The task is to find the pressure at which HfN (NiAs type) has a volume per atom of 11.360 Å³, to within 0.030 Å³. The calculations use LAK in VASP. The runs were limited to 0, 5, 10 and 15 GPa, and any answer has to be chosen from among these settings.

We begin at 0 GPa, where the calculation gives 11.777 Å³. The value so far is too high. Since pressure lowers the volume per atom, the next setting to try is 5 GPa, which gives 11.570 Å³.

The last two results, joined by a straight line, reach the target at about 10.1 GPa. Taking the nearest available setting, 10 GPa, gives 11.380 Å³. The value is within the tolerance, which completes the search after three runs.